Suppose we need a crystal with a density of states near the Fermi level of 0.66 states/eV per atom, within 0.02 states/eV per atom, and we have 9 crystals of space group P-6m2 that contain oxygen to choose from. The density of states near the Fermi level is calculated with PBE in CP2K, one candidate at a time. Before we start, it helps to look at what earlier calculations tell us. The following table gives the volume per atom for each candidate.

| candidate | volume per atom (Å³) |
|---|---|
| V4P2O | 13.19 |
| Na2SnPbO4 | 16.88 |
| ZnCdO2 | 14.21 |
| Zr2SiO3 | 13.74 |
| Nb4P2O | 15.97 |
| Nb2CO | 11.51 |
| ZnIn2PbO6 | 13.87 |
| Li2ZrMoO4 | 10.28 |
| Li2HfMoO4 | 10.00 |

To choose among the candidates, we rely on earlier results for crystals of space group P-6m2 that contain oxygen. In those, a larger volume per atom has mostly been accompanied by a lower density of states near the Fermi level.

We begin with ZnCdO2, whose density of states near the Fermi level comes out as 0.02 states/eV per atom. The result is too low. Following our rule, we turn to Li2ZrMoO4, which has a smaller volume per atom of 10.28 Å³, and obtain 0.65 states/eV per atom. This crystal therefore meets the target of 0.66 states/eV per atom within the tolerance, and the search stops after two runs.